## Looking among crystals that contain cadmium for a given Debye temperature

Aim: find which of 12 crystals that contain cadmium reaches a Debye temperature of 223 K, give or take 4 K. Method PBE, program GPAW, one crystal at a time.

From earlier calculations I already have the mean nearest-neighbour distance of each candidate:

| candidate | structure | mean nearest-neighbour distance (Å) |
|---|---|---|
| Zn2CdTeSe2 | P3m1 | 2.561 |
| CdSnS3 | R-3 | 2.569 |
| ZnCdTe2 | P3m1 | 2.723 |
| CsCdIF2 | Pmmm | 2.662 |
| MgCdTe2 | P3m1 | 2.829 |
| BeCd2Te2Se | P3m1 | 2.548 |
| CdTe | wurtzite | 2.855 |
| ZnCd2Te3 | I-4m2 | 2.772 |
| Cd2Pt | antifluorite | 2.788 |
| Li6CdCl8 | Fm-3m | 2.613 |
| CdZnS2 | P3m1 | 2.409 |
| CdTe | zinc blende | 2.856 |

My choice follows earlier results for crystals that contain cadmium, in which a larger mean nearest-neighbour distance mostly came with a lower Debye temperature.

For CdTe (wurtzite), the first candidate, the Debye temperature is 157 K. Since the value is too low, I pick BeCd2Te2Se, whose mean nearest-neighbour distance is smaller at 2.548 Å. Result: 197 K. That is below the target. I move to a smaller mean nearest-neighbour distance and take CdZnS2 (2.409 Å), which gives 268 K. No match found. I made three runs in total. The data so far and the search rule suggest the crystal should have a mean nearest-neighbour distance from 2.409 Å to 2.548 Å, but every candidate left untried falls outside that range. The closest was BeCd2Te2Se (197 K).